The maximum zone-centre phonon frequency without LO shift of Al4As3P (Amm2) should reach 397.6 cm⁻¹, within 0.4 cm⁻¹. The shear strain between [001] and [010] needed for this is found from GFN1-xTB calculations in tblite. Calculations are available only at the following settings: 0, +1.8, +3.6 and +5.4 %.

At 0 %, the first run yields 392.5 cm⁻¹. A value that is too low at an extreme setting leaves one direction open. The search moves to +1.8 %, which gives 394.5 cm⁻¹. The last two runs, joined by a straight line, meet the target at about +4.6 %. The run at +5.4 %, the nearest available, gives 400.7 cm⁻¹. By a linear estimate, the target lies at about +3.6 %. The next run uses the nearest available setting, +3.6 %, and gives 397.6 cm⁻¹. The result meets the target of 397.6 cm⁻¹ within the tolerance, so no further run is needed. The search took four runs.